Using PET-MAD-S 1.6 in UPET, we searched for the share of P replaced by N giving a lattice parameter a of 11.11 Å for Ga5AsP4 (Cm), to within 0.09 Å. The available runs covered 0, 25, 50, 75 and 100 % and no other settings.

At 25 %, the first result was 12.44 Å. The result exceeded the target. To find the direction, a second run followed at 75 %, which gave 11.66 Å. The last step went the right way but not far enough, so the next run was at 100 %. It gave 11.13 Å. It was within the tolerance, so the search stopped there.

The runs are listed below in the order in which they were done.

| share replaced (%) | a (Å) |
|---|---|
| 25 | 12.44 |
| 75 | 11.66 |
| 100 | 11.13 |